The biaxial strain in the (110) plane at which SiO2 (P4_12_12) reaches a target band gap

The task is to set the biaxial strain in the (110) plane so that the band gap of SiO2 (P4_12_12) is 5.54 eV, give or take 0.01 eV. We use LDA calculations in Quantum ESPRESSO. The runs are limited to 0, +1, +2 and +3 %.

The first result, at 0 %, is 5.58 eV.

The search started at one end of the range, and the result was too high. That leaves only the settings on one side. I chose +1 % for the next run. The result was 5.54 eV. This is within the tolerance of the target, so the search ends.